Question for this entry: which of the 12 crystals that contain zirconium reaches a bulk modulus of 133.3 GPa (within 5.0 GPa)? Each candidate gets its own PET-OMAD-S calculation in UPET. The formation energy for every candidate is known from previous runs. Here they are:

| candidate | formation energy (eV/atom) |
|---|---|
| ZrPt (Cmcm) | -1.094 |
| ZrTaV4 (Cm) | -0.012 |
| Zr2Ti2C3N (R-3m) | -1.156 |
| ZrNbCN (P3m1) | -1.195 |
| ZrAl2Ru (F-43m) | -0.477 |
| Zr5HfTi4Si6 (Amm2) | -0.903 |
| ZrHfCN (P4/mmm) | -1.521 |
| ZrHfSi4 (P-1) | -0.714 |
| Zr3Hf3N4 (C2/m) | -1.631 |
| ZrTaSi (Fmmm) | -0.727 |
| ZrHfSi2 (Pmn2_1) | -0.965 |
| ZrTiCu2 (Amm2) | -0.078 |

Earlier results for crystals that contain zirconium show that those with a higher formation energy mostly have a lower bulk modulus. I use this to choose the next candidate.

Starting with ZrPt, I get a bulk modulus of 167.5 GPa.

To bring the value down I chose ZrHfSi4, whose formation energy of -0.714 eV/atom is higher. Its result is 130.0 GPa.

That matches 133.3 GPa within tolerance, so I have my crystal.